To find which of 9 crystals of space group P3m1 has a band gap of 3.57 eV within 0.10 eV, we run vdW-DF-cx calculations in SIESTA, one candidate at a time. The geometries were taken from an earlier relaxation carried out with r2SCAN.

Each candidate's mean atomic mass is known in advance, as the following table shows.

| candidate | mean atomic mass (u) |
|---|---|
| NbGeC2 | 47.4 |
| CoNiPdSi6 | 43.6 |
| GaBN2 | 27.1 |
| Al3In3P2N4 | 45.3 |
| GaInP2 | 61.6 |
| ScInO3 | 41.6 |
| Al2BN3 | 17.8 |
| Al4SbAs2P | 51.3 |
| CoNiRuSi6 | 43.0 |

Among crystals of space group P3m1, earlier results indicate that the mean atomic mass and the band gap tend to move in opposite directions. This is used to guide the choice.

We begin with Al4SbAs2P, whose band gap comes out as 0.59 eV. With the result below the target, we try GaBN2, whose mean atomic mass of 27.1 u is lower. Its result is 3.51 eV. This is the crystal we were looking for, so the search stops here.